This search varies the pressure for Ge5SnN8 (R-3m) until its band gap comes within 0.020 eV of 2.959 eV. Each run uses HSE06@PBE in GPAW. The geometries are those relaxed beforehand with LDA. Runs are possible only at 0, 2, 4 and 8 GPa.

Starting at 0 GPa, the calculation returns 2.778 eV. The opening run takes an extreme setting. Its value comes out too low, so only the settings on one side stay in play. Next is 2 GPa, which gives 2.869 eV.

The linear estimate from the last two runs is about 4.0 GPa. We run at 4 GPa, the closest available setting, and get 2.955 eV. This lies within the tolerance, so the search ends after three runs.